Search for a target density among crystals that contain bismuth

Which of 13 crystals that contain bismuth has a density of 5.6 g/cm³, within 0.1 g/cm³? The density is calculated for one candidate at a time with r2SCAN+D3(BJ) in VASP.

The mean atomic mass of each candidate is already known:

```
candidate         mean atomic mass (u)
CaMg2Bi2 (P-3m1)                 101.3
Y2Bi2PCl (P3m1)                  110.4
BiTeI (P6_3mc)                   154.5
BiSb3Te2Se4 (Cm)                 114.5
BiSeCl (Pnma)                    107.8
BiI2 (I4/mmm)                    154.3
BiBr3 (P6_322)                   112.2
In2Bi2Te3S3 (Pm)                 112.7
Bi2Te2O (P4/nmm)                 137.8
InBi3Se6 (R3m)                   121.6
GeSnBi4Te8 (Cm)                  146.3
Bi2Sb2Te5Se (Pm)                 137.8
Bi4TeSe (P-3m1)                  173.7
```

In earlier results for crystals that contain bismuth, those with a higher mean atomic mass mostly showed a higher density. Candidates are chosen with this in mind.

1. Starting with In2Bi2Te3S3, the result is 6.5 g/cm³.
2. To lower the result, BiSeCl, with a lower mean atomic mass of 107.8 u, is calculated next: 6.4 g/cm³.
3. The value is too high. CaMg2Bi2 is calculated next, because its mean atomic mass of 101.3 u is lower. The result is 5.7 g/cm³.

The search ends with CaMg2Bi2, whose value of 5.7 g/cm³ meets the target.